Using VASP 6.6.1 with PBEsol, we search for the share of In replaced by Al at which the volume per atom of In3AsP2 (Cm) equals 26.12 Å³ within 0.30 Å³. The set of available settings is limited to 0, 33.3, 50, 83.3 and 100 %.

Starting at 100 %, we obtain 21.25 Å³. At the extreme setting the value is too low. With no setting further out to try, the search has to continue on the opposite side, and 83.3 % is the next candidate. Its result is 22.01 Å³. The direction was right but the step too short, so we continue to 50 %, which gives 23.59 Å³. Not far enough yet, so the next run goes further, to 33.3 %. The result is 24.47 Å³. A straight line through the last two runs reaches the target at about 2 %. The nearest available setting is 0 %, which gives 26.29 Å³. As this falls within the tolerance, we stop the search, having made five runs in total.